# Screening crystals that contain germanium for a chosen value of minimum direct gap

This entry records a search among 14 crystals that contain germanium for a minimum direct gap of 5.89 eV, within 0.10 eV. I run LAK in VASP for one candidate at a time. Before these calculations I relaxed the structures with PBEsol. I already have the mean atomic mass for all candidates, as follows.

```
candidate	mean atomic mass (u)
Ti5Pt5Si2Ge3 (R3m)	99.3
GeC (zinc blende)	42.3
LuTaGe2O6 (P4/mmm)	59.7
Hf2GeO6 (I4/mmm)	58.4
Li4MgGeO4 (C2/m)	18.9
Ca2GeO4 (I4/mmm)	31.0
MgGeO3 (Pnma)	29.0
Ge3Sn3N8 (R-3m)	49.0
SrGe2PbO6 (P4/mmm)	53.6
Si6GeSnO16 (C2)	25.7
Si7Ge (R3m)	33.7
Hf2SiGeO8 (I-4m2)	48.8
GeSnO4 (P-6m2)	42.6
Hf3Ge3N8 (P-6)	61.8
```

I rely on a trend seen in earlier results for crystals that contain germanium: those with a higher mean atomic mass mostly have a smaller minimum direct gap.

The first candidate is Ti5Pt5Si2Ge3, and its minimum direct gap comes out as 1.60 eV. To bring the value up I go to a lower mean atomic mass: Hf2SiGeO8 at 48.8 u gives 5.90 eV. This crystal meets the target within the tolerance, and I stopped after two runs.